For Al6P5N (P31m), the share of Al replaced by B is varied until the bulk modulus reaches 182.92 GPa within 4.00 GPa, with each run calculated by PET-MAD-S 1.6 in UPET. The choice is limited to 0, 33.3, 66.7, 83.3 and 100 %, because runs were possible only at these settings.

At 83.3 %, the first calculation gives 163.82 GPa. The value is too low. Since a single run does not show the direction, a second run follows at 66.7 %, giving 154.17 GPa.

The last step led away from the target. Switching to the other side at 100 % gives 185.35 GPa. This meets the target within the tolerance, which ended the search. If the runs are interpolated, the setting for exactly 182.92 GPa is about 98.1 %.